This entry tracks the search for the biaxial strain in its plane that brings the band gap of WMoSe2S2 (single layer) to 1.86 eV, within 0.01 eV, using HSE06@PBE calculations in GPAW 26.7.0. The structures used here come from an earlier relaxation with PBE. We only have calculations at 0, +0.75, +1.5 and +2.25 %, so those are the settings to choose from.

The first run, at 0 %, gives 1.99 eV. An extreme setting was tried first. The value there is too high. Only one direction is left open. Setting +0.75 % is run next. It yields 1.93 eV.

A linear estimate from the last two runs points to about +1.62 %. We use +1.5 %, the closest setting available, and get 1.86 eV. This lands within the tolerance around the target of 1.86 eV, so no further runs are needed.